The question is at which biaxial strain in the (010) plane the strain normal to the plane of HfTi2N3 (C2/m) reaches -0.376 %, within 0.040 %. Calculations with PBEsol in VASP provide the answer. Calculations are available only at -1, -0.5, +0.5 and +1 %, so the search is confined to these settings.

The search begins at +0.5 %, where the value is -0.191 %. It is known that a crystal that is stretched in a plane usually gets thinner across it. As the result so far was too high, the search continued with +1 %, yielding -0.386 %. This is close enough to the target of -0.376 %, and the search ended after two runs.